# Which of the crystals that contain nitrogen meets the density requirement

We search 11 crystals that contain nitrogen for a density of 5.4 g/cm³ within 0.2 g/cm³, running PBEsol in ABINIT on one candidate after another.

Below, the table shows the mean atomic mass already available for all candidates.

```
candidate  structure  mean atomic mass (u)
Al2GaPN2          Cm                 30.45
GaAlN2        Pmc2_1                 31.18
RbWN2F        P4/mmm                 63.26
LuTiN2        P4/mmm                 62.71
VMoN2           Imm2                 43.73
ScGa3N4        P-43m                 38.77
GaBN2          P-4m2                 27.14
Y2Ga3N5         Immm                 45.70
GaIn5N6         P3m1                 60.66
InN        rock salt                 64.41
ScN          WC type                 29.48
```

Earlier results for crystals that contain nitrogen show that a higher mean atomic mass mostly goes with a higher density. This guides the choice of the next candidate.

1. The first calculation, for LuTiN2, returns a density of 9.4 g/cm³.
2. That is too high, so the next candidate has a lower mean atomic mass: Al2GaPN2, at 30.45 u. It gives 3.8 g/cm³.
3. From the last two results, a linear estimate gives a mean atomic mass of about 39.67 u. The closest candidate left is ScGa3N4 (38.77 u), which gives 5.3 g/cm³.

This crystal meets the target of 5.4 g/cm³, so the search ends after three runs.